**IrRu3O8 (C2/m): reaching a target volume per atom by varying the biaxial strain in the (001) plane**

Question: at which biaxial strain in the (001) plane does the volume per atom of IrRu3O8 (C2/m) reach 10.367 Å³, within 0.008 Å³? Calculations with PBEsol in VASP answer it. Runs are available only at -1.5, -0.75, 0, +0.75 and +1.5 %.

Starting at +1.5 % gives 10.432 Å³. Current value: too high. It is known that stretching a crystal usually gives it more volume. That points to 0 %, which gives 10.363 Å³. That is close enough to 10.367 Å³. Search done after two runs. Interpolating between the runs gives about +0.087 % for exactly 10.367 Å³.